The question addressed is which of 11 crystals that contain magnesium reaches a formation energy of -1.7084 eV/atom, within 0.0600 eV/atom. The formation energy is obtained candidate by candidate from PBEsol calculations in the unnamed code.

The candidates and their mean nearest-neighbour distance, as known from earlier calculations, are given in the table below.

```
candidate,structure,mean nearest-neighbour distance (Å)
MgInAgSe3,Cm,2.57
CaMg2ZnCd2Se6,Cm,2.56
MgZn4O5,I-4m2,1.97
Li2Mg4CoAu,R-3m,2.70
MgZnSnO3,P3m1,2.04
SrMgO4,P2_1/c,1.73
Y3Mg3Ag2Hg,Amm2,2.89
MgTaPt2,P4/mmm,2.78
Mg6AgSb,Amm2,2.95
MgCo3O4,P2/m,2.06
MgAg,CsCl type,2.84
```

Earlier results for crystals that contain magnesium show that those with a larger mean nearest-neighbour distance mostly have a higher formation energy. This guides the choice of candidates.

Starting with Li2Mg4CoAu, one obtains a formation energy of -0.1702 eV/atom. This is too high, so a crystal with a smaller mean nearest-neighbour distance is taken next. The choice is SrMgO4, with a mean nearest-neighbour distance of 1.73 Å, and it gives -1.8136 eV/atom. As the result falls short of the target, the next candidate should have a larger mean nearest-neighbour distance. MgZn4O5, at 1.97 Å, is chosen and yields -1.6974 eV/atom. It is thus the crystal that was sought, and the search ends here.